The minimum direct gap of crystals of space group P-43m: selection of a crystal with the wanted value

The search covers 9 crystals of space group P-43m, with a target minimum direct gap of 0.8 eV and a tolerance of 0.1 eV. Calculations are made with MS2 in GPAW 26.7.0, one candidate at a time. Relaxation of the crystal structures had been carried out with PBE in advance. The following table gives the mean atomic mass of each candidate, known in advance.

<table>
<tr><th>candidate</th><th>mean atomic mass (u)</th></tr>
<tr><td>NaLi4Ag3S4</td><td>42</td></tr>
<tr><td>BaNaIn3P4</td><td>70</td></tr>
<tr><td>Ga4SbAs3</td><td>78</td></tr>
<tr><td>Li4InAg3S4</td><td>50</td></tr>
<tr><td>GaIn3P4</td><td>67</td></tr>
<tr><td>KLi4Ag3S4</td><td>43</td></tr>
<tr><td>NaSrIn3P4</td><td>64</td></tr>
<tr><td>Ga4As3P</td><td>67</td></tr>
<tr><td>NaCaIn3P4</td><td>59</td></tr>
</table>

Earlier results for crystals of space group P-43m show that those with a higher mean atomic mass mostly have a smaller minimum direct gap. This is used to guide the choice of candidates.

Li4InAg3S4 is calculated first, giving 1.2 eV.

Since the value is too high, NaSrIn3P4 is calculated next for its higher mean atomic mass of 64 u. The result is 0.5 eV.

A linear estimate from the last two results places the target near a mean atomic mass of 58 u. The closest remaining candidate, NaCaIn3P4 at 59 u, yields 0.8 eV.

This crystal is therefore the one that was sought, and the search ends.